For Ba3ZrTi2O9 (Amm2) we ask which strain along [100] under uniaxial stress gives a band gap of 2.54 eV within 0.01 eV. The answer comes from a series of PBE calculations carried out in VASP 6.6.1. Only -3, -2, -1 and 0 % can be chosen as settings for a run.

We begin with 0 %, which gives 2.29 eV.

The first run used a setting at one end of the range, and its value came out too low. That leaves only settings on one side, so the next run uses -2 %, which gives 2.45 eV.

Drawing a straight line through the last two points, we expect the target at about -3.1 %. At -3 %, the nearest setting we can use, the result is 2.54 eV.

That is within the tolerance, and the search ends here.